PET-OMat-S calculations in UPET are used to identify, among 14 crystals that contain chromium, a crystal whose maximum zone-centre phonon frequency without LO shift equals 182.7 cm⁻¹ within 20.0 cm⁻¹. One candidate is calculated at a time.

The mean nearest-neighbour distance of each candidate, as known from earlier calculations, is listed in the following table.

```
candidate	structure	mean nearest-neighbour distance (Å)
BaHfCr2O7	Imma	2.01
BaCrTeS	Pmm2	2.72
NaCrTeS4	P2/m	2.53
CrMoCN	P-6m2	2.08
MnCr3GaSn	P4mm	2.50
Ta5CrC6	C2/m	2.20
NaCr2AgF8	Immm	2.01
Eu2MnCrSb4	Imm2	2.99
VCrCd2Pt2	R3m	2.60
Cr2Mo4CN	P-3m1	2.26
ZrCr3CN3	P3m1	2.06
ScCr2	P6_3/mmc	2.63
TiCrSe2	P-3m1	2.61
HfCrN2	P3m1	2.01
```

In previous results for crystals that contain chromium, the mean nearest-neighbour distance and the maximum zone-centre phonon frequency without LO shift tend to move in opposite directions, so a larger mean nearest-neighbour distance is taken to indicate a lower maximum zone-centre phonon frequency without LO shift when candidates are selected. The first candidate, BaCrTeS, yields a maximum zone-centre phonon frequency without LO shift of 314.8 cm⁻¹. The value exceeds the target, so a candidate with a larger mean nearest-neighbour distance is chosen. For Eu2MnCrSb4 (2.99 Å), 192.2 cm⁻¹ is obtained. The target of 182.7 cm⁻¹ is thus met by this crystal, and no further candidates were examined.